The task is to pick, from 8 crystals of space group P2/c, a crystal whose effective electron mass is 1.76 mₑ, within 0.06 mₑ. The effective electron mass is computed with PBE in VASP, one candidate after another. The table below lists the band gap of each candidate, as known from earlier calculations.

| candidate | band gap (eV) |
|---|---|
| LaTaO4 | 3.9 |
| ZnWO4 | 2.8 |
| ZnSeO4 | 0.4 |
| Na3SbO4 | 2.1 |
| YTaO4 | 4.0 |
| CsSbSe2 | 1.4 |
| YSc4GaN6 | 0.5 |
| SrMgZnN2 | 1.0 |

Earlier results for crystals of space group P2/c suggest that a larger band gap usually goes with a larger effective electron mass, and we use that to guide the choice. I started with CsSbSe2, whose effective electron mass comes out as 0.59 mₑ. That is too low, so the next candidate should have a larger band gap: LaTaO4, with 3.9 eV. It gives 1.74 mₑ. So this is the one, and the search ends after two runs.